Here we search 15 crystals that contain bismuth for one whose transverse speed of sound comes to 0.99 km/s within 0.08 km/s. Calculations with PBEsol in Quantum ESPRESSO are run for one candidate at a time.

For each candidate we already know the mean atomic mass, as the following table shows.

| candidate | structure | mean atomic mass (u) |
|---|---|---|
| B2BiAs | P-4m2 | 76.38 |
| AlGaBiP | P3m1 | 84.16 |
| Tl3BiSe3 | R3m | 151.29 |
| La4BiSb3 | Pm-3m | 141.24 |
| LiBiO3 | R3c | 52.78 |
| NaLi2LaBi2 | P-3m1 | 98.96 |
| AlGaBiP | Pmm2 | 84.16 |
| ScNiBi | half-Heusler | 104.21 |
| KBiO3 | cubic perovskite | 59.21 |
| B3BiAs2 | P3m1 | 65.21 |
| Sr3BiN | Pm-3m | 97.17 |
| GaBi | zinc blende | 139.35 |
| Na3CaBiSe4 | P-43m | 70.43 |
| K4Ag2BiAs | Amm2 | 82.00 |
| NbRuBi | half-Heusler | 134.32 |

For crystals that contain bismuth, earlier results show that the mean atomic mass and the transverse speed of sound mostly move in opposite directions, so that a higher mean atomic mass goes with a lower transverse speed of sound. We used this trend to pick the next candidate. The calculation for K4Ag2BiAs, the first candidate, gives 1.48 km/s. Since we are above the target, we look for a higher mean atomic mass. For ScNiBi it is 104.21 u, and the result is 2.60 km/s. Against the rule of thumb, ScNiBi takes us further from the target. The mean atomic mass is clearly not the whole story, but the search goes on. Since we are above the target, we look for a higher mean atomic mass. For Tl3BiSe3 it is 151.29 u, and the result is 1.01 km/s. This is the crystal we were looking for, so the search ends here after three runs.